This entry tracks the search for the biaxial strain in the (001) plane that brings the density of Hf2Ta3Nb2C7 (I4mm) to 11.79 g/cm³, within 0.04 g/cm³, using MACE-MPA-0 calculations in MACE 0.3.16. We only have calculations at -2, -1, 0, +1 and +2 %, so those are the settings to choose from.

Starting at 0 %, we get 11.96 g/cm³. So far the result is too high. We know that stretching a crystal usually lowers its density, so the search moves to +1 %. That run gives 11.78 g/cm³.

That result is within the tolerance, which ends the search. By interpolation between runs, the setting for exactly 11.79 g/cm³ is about +0.94 %.